We searched 10 films with (110) faces for a crystal whose electron affinity equals 4.90 eV to within 0.10 eV, calculating one candidate at a time with PBE0@PBE in GPAW 26.7.0. Before the properties were calculated, each structure had been relaxed at the PBE level.

Values of the band gap from earlier calculations are given for all candidates in the table that follows.

```
candidate,crystal structure,film,band gap (eV)
SrCa2Br2F4(110),–,"10 Å, Br at the surface",6.21
AgPS3(110),C2/m,22.6 Å,3.30
HfSnS4(110),I4_1/a,6.6 Å,1.48
SrCa2F6(110),–,"10 Å, F at the surface",9.24
NaCl(110),rock salt,10.1 Å,6.29
InAlN2(110),I-42d,6.7 Å,2.62
SnS2(110),I-42d,10.8 Å,3.28
AlB2P3(110),Cmc2_1,10.3 Å,2.39
InP(110),zinc blende,16.9 Å,2.13
Cd2As2O7(110),C2/m,5.6 Å,4.46
```

Earlier results for films with (110) faces had shown a tendency for those with a larger band gap to have a smaller electron affinity, and the search made use of this.

For AgPS3(110), the first crystal calculated, the result was 3.53 eV. The value was below the target. A crystal with a smaller band gap, HfSnS4(110) at 1.48 eV, was calculated next and yielded 4.95 eV. This crystal was therefore the one sought, and the search ended.